## YTaO4 (P2/c): volume per atom against biaxial strain in the (001) plane

This section determines, by PBEsol calculations in VASP, the biaxial strain in the (001) plane that brings the volume per atom of YTaO4 (P2/c) to 11.93 Å³ within 0.03 Å³. Calculations are available only at the following settings: -3.6, -2.4, -1.2 and 0 %.

The first run, at 0 %, gives 12.11 Å³.

Present result: too high. Relevant relation: stretching a crystal usually gives it more volume. Next setting: -1.2 %. Result at -1.2 %: 11.92 Å³.

With this result the target of 11.93 Å³ is reached within the tolerance, and the search stops.